For ZrHf4N5 (I4/mmm), the task is to find the biaxial strain in the (001) plane at which the in-plane stress comes to -7.719 GPa, give or take 1.000 GPa. The runs were done with PBEsol in VASP 6.6.1. One thing to be aware of is that the setting cannot be varied freely. Runs are possible at -2, -1, +1 and +2 % and at no other values.

A first run at -2 % gives -16.081 GPa. The current result is too low, and more stretching needs more tensile stress. Putting those two together, the next setting to try was +1 %. It gave 6.367 GPa. From the last two runs, a linear estimate gives about -0.9 %. Taking the nearest available setting, -1 %, the result is -7.440 GPa. That is close enough to -7.719 GPa, so no further runs were needed.